The question is which of 13 crystals that contain magnesium has a minimum direct gap of 1.74 eV, within 0.10 eV. I calculate the minimum direct gap with PBE+D3(BJ) in SIESTA 5.4.2, one candidate at a time.

The candidates and their volumes per atom, taken from earlier calculations, are listed below.

```
candidate   structure  volume per atom (Å³)
MgZn3O4          Amm2                12.621
Mg2SiO4        spinel                 9.527
CaMgAsI          Pmm2                35.947
Mg3Zn2O5         Immm                 9.592
MgSiN2           P3m1                10.955
MgZnO2          P-4m2                12.098
MgCdTe2         P-4m2                34.375
MgSiAs2        Pna2_1                23.540
Mg3Ag2Se4       P-43m                25.594
Mg3Ag2S4        P-43m                22.342
MgZnO2         Pmn2_1                12.651
MgZn2CdTe4       Pmm2                31.530
MgCl2            R-3m                22.292
```

Earlier results for crystals that contain magnesium show that those with a larger volume per atom mostly have a smaller minimum direct gap. This relation guides the choice among the candidates.

Starting with Mg2SiO4, I obtain a minimum direct gap of 4.77 eV. Since the result is above the target, I picked a crystal with a larger volume per atom: MgCdTe2, at 34.375 Å³. It gives 1.61 eV. A straight line through the last two points gives a target volume per atom of roughly 33.353 Å³. Among those left, MgZn2CdTe4 is closest at 31.530 Å³, and its result is 1.34 eV. This is against the rule of thumb: MgZn2CdTe4 lies further from the target than before. Other factors besides volume per atom play a part, so I keep searching. Since the result is below the target, I picked a crystal with a smaller volume per atom: Mg3Ag2Se4, at 25.594 Å³. It gives 0.95 eV. The rule of thumb fails for Mg3Ag2Se4, whose result is further from the target. I note that volume per atom is not decisive and go on. Since the result is below the target, I picked a crystal with a smaller volume per atom: MgCl2, at 22.292 Å³. It gives 5.58 eV. The straight line through the last two results meets the target near a volume per atom of 25.031 Å³, so I ran MgSiAs2, whose volume per atom of 23.540 Å³ is the closest left. It gives 1.75 eV. This is the crystal I was looking for, so the search ends here.